Maximum gap near the Fermi level as a selection criterion for point defects in crystals that contain gallium

Among 9 point defects in crystals that contain gallium we look for a crystal whose maximum gap near the Fermi level is 1.589 eV to within 0.050 eV. Each candidate is calculated separately with PBE, using VASP 6.6.1. The table below gives the distance to the site's neighbours of every candidate, taken from earlier calculations.

| candidate | crystal structure | defect | mean distance to neighbours (Å) |
|---|---|---|---|
| GaAlAs2 | R3m | Zn-doped, cell of 28 atoms | 2.4748 |
| Ga2O3 | C2/m | 8.33% Ge | 1.8133 |
| Zn3Ga2O6 | R3m | 16.7% N | 2.0940 |
| Al3GaIn2N6 | P31m | Zn-doped, cell of 36 atoms | 2.0449 |
| Ga4As3P | Amm2 | Si-doped, cell of 32 atoms | 2.4119 |
| GaAlSb2 | P-4m2 | Sn-doped, cell of 32 atoms | 2.6595 |
| GaAlN2 | P-4m2 | 6.25% Si | 2.2766 |
| AlGa3O6 | R3 | Pb-doped, cell of 40 atoms | 2.2768 |
| GaN | wurtzite | 12.5% Zn | 2.0215 |

For point defects in crystals that contain gallium, earlier results suggest that a larger distance to the site's neighbours usually comes with a smaller maximum gap near the Fermi level, so the choice follows that trend.

The calculation for Zn3Ga2O6 with 16.7% N, the first candidate, gives a maximum gap near the Fermi level of 0.339 eV.

The result is below the target. The next candidate should have a smaller distance to the site's neighbours, and Ga2O3 with 8.33% Ge (distance to the site's neighbours 1.8133 Å) gives 1.664 eV.

The last value is too high. Choosing a larger distance to the site's neighbours leads to GaN with 12.5% Zn, with a distance to the site's neighbours of 2.0215 Å, which gives 1.571 eV.

Its result lies within the tolerance, so this is the crystal that was looked for.